**Searching crystals of three elements for a target longitudinal speed of sound**

Which of 9 crystals of three elements has a longitudinal speed of sound of 4.713 km/s, within 0.100 km/s? We calculate the longitudinal speed of sound one candidate at a time with PET-OMat-S in UPET 0.3.1. The following table gives the mean nearest-neighbour distance of the candidates, taken from earlier calculations.

| candidate | mean nearest-neighbour distance (Å) |
|---|---|
| TiV3Mo8 (P-4m2) | 2.731 |
| SiGe5C4 (Cm) | 2.020 |
| AlCoCu2 (P3m1) | 2.502 |
| Co2CuPt (Pmmm) | 2.485 |
| Sr4TeSe3 (Pm-3m) | 3.211 |
| LaRu3Sn2 (P6/mmm) | 2.797 |
| SiC5N8 (R-3m) | 1.451 |
| Fe4CoNi5 (P4/mmm) | 2.490 |
| Ta3GeN (Cmcm) | 2.268 |

Among crystals of three elements, a larger mean nearest-neighbour distance mostly goes with a lower longitudinal speed of sound, according to earlier results. This guides which candidate we try.

First comes Sr4TeSe3, with a result of 4.010 km/s.

The result is too low. Next comes TiV3Mo8, whose mean nearest-neighbour distance is smaller at 2.731 Å, and it yields 5.633 km/s.

Fitting a straight line to the last two results gives about 3.003 Å for the mean nearest-neighbour distance. The closest candidate left is LaRu3Sn2 (2.797 Å), which yields 4.712 km/s.

LaRu3Sn2 meets the target with 4.712 km/s, after three runs.